For ZnSe (zinc blende), the aim is a band gap of 1.69 eV, within 0.03 eV, and the volume per atom needed for it is sought through calculations with r2SCAN+D4 in VASP. Runs could be performed at 21.391, 22.757, 23.213, 23.667 and 24.122 Å³ and at no other settings.

The first run, at 23.213 Å³, gives 1.78 eV.

The value exceeds the target, and with only one run the direction is unknown. A second run at 24.122 Å³ gives 1.62 eV.

On a straight line through the two latest results, the target falls at about 23.72 Å³, and the run at 23.667 Å³, the nearest available setting, gives 1.70 eV.

That result is within the tolerance, and no further runs were needed.